This section reports on a search for the share of Zn replaced by Mg at which Zn3CdSe4 (P-43m) attains a band gap of 0.94 eV, with a tolerance of 0.05 eV. All runs use PBE in VASP. The available settings are limited to 0, 33.3, 66.7 and 100 %, and calculations at intermediate values are not possible.

The initial run was made at 66.7 % and produced 1.56 eV.
To determine the direction of change, given that the value is too high, a second run was made at 0 %. It produced 0.91 eV.
This value agrees with the target of 0.94 eV within the tolerance, and the search ends here.